Search over biaxial strain in the (110) plane for the target Fermi velocity of CoPt3 (Cu3Au type)

Target: a Fermi velocity of 3.29 ×10⁵ m/s for CoPt3 (Cu3Au type), tolerance 0.01 ×10⁵ m/s. Variable: biaxial strain in the (110) plane. Calculations: AM05 in VASP 6.6.1. The accessible settings are limited to -1, 0, +1 and +2 %.

At 0 %, the first result is 3.39 ×10⁵ m/s. Since the result exceeds the target and a single point gives no direction, a probe at +2 % follows. It returns 3.17 ×10⁵ m/s.

The last two runs, joined by a straight line, give an estimate of about +0.9 %. The next run is at +1 %, the nearest setting available, and gives 3.29 ×10⁵ m/s. The result meets the target of 3.29 ×10⁵ m/s within tolerance. The search ends after three runs.